# The formation energy across crystals that contain selenium: a search for one value

Which of 10 crystals that contain selenium has a formation energy of -0.480 eV/atom, within 0.020 eV/atom? We calculate the formation energy with PET-MAD-S 1.6+D3(BJ) in UPET 0.3.1, one candidate at a time. Earlier calculations give the volume per atom of each candidate:

```
candidate   structure  volume per atom (Å³)
Cd3HgSe2S2       Pmm2                 26.83
HgPbSe2          P3m1                 34.04
Ga4Te3Se        P-3m1                 28.74
GaIn3Se2S2       P3m1                 26.54
As2Se3           C2/m                 24.29
Zn7Se3S4          R3m                 20.58
WMoSe3S            Pm                 20.12
In4TeSe2S          Cm                 30.08
AlCuSeS            Cc                 19.55
Al4Se3S          P3m1                 24.06
```

Among crystals that contain selenium, a larger volume per atom mostly goes with a higher formation energy, according to earlier results. This guides our next pick. First we calculate Cd3HgSe2S2, which gives a formation energy of -0.657 eV/atom. The value is too low. Next comes Ga4Te3Se, whose volume per atom of 28.74 Å³ is larger, and it gives -0.482 eV/atom. The result lies within the tolerance of the target, which makes this the crystal we seek.